Question: at which strain along [001] under uniaxial stress does the density of Ca3SbN (Pm-3m) reach 3.628 g/cm³, within 0.004 g/cm³? Calculations with PBE in VASP answer it. Runs are possible only at the following settings: 0, +1.2, +2.4 and +3.6 %.

At 0 % the first run gives 3.683 g/cm³. The result so far is too high. As stretching a crystal usually lowers its density, the search moves to +2.4 %, which yields 3.626 g/cm³. The target 3.628 g/cm³ is met within the tolerance, and the search ends. By interpolation, the setting for exactly 3.628 g/cm³ is about +2.32 %.